The question addressed is at which share of Tl replaced by K the maximum zone-centre vibration frequency of TlBiS2 (R-3m) comes to 254.49 cm⁻¹, within 0.50 cm⁻¹. It is answered with r2SCAN calculations in the unnamed code. No settings other than 0, 33.3, 66.7 and 100 % can be used for runs.

A value of 243.32 cm⁻¹ results from the initial run at 0 %. 66.7 % was chosen next and gave 250.60 cm⁻¹. It was selected because the first run, made at an extreme setting, gave a value that was too low, which leaves only the settings on one side. The last step went the right way but not far enough, so 100 %, further on, is run next. It gives 254.21 cm⁻¹. The tolerance is met, and the search is concluded after three runs.